## On the biaxial strain in the (001) plane at which HfNbPb2O6 (P4/mmm) attains a set density

The biaxial strain in the (001) plane is to be found at which HfNbPb2O6 (P4/mmm) has a density of 9.40 g/cm³, within 0.01 g/cm³. Calculations are done with optB88-vdW in CP2K. The available settings are limited to -1.5, -0.75, 0 and +0.75 %.

The search begins at 0 %, which gives 9.31 g/cm³. The value so far is too low. Since stretching a crystal usually lowers its density, −1.5 % was run next. It gave 9.49 g/cm³.

A straight line through the last two runs reaches the target at about −0.75 %. The nearest available setting, −0.75 %, gives 9.40 g/cm³. The target is reached within the tolerance, and the search is stopped.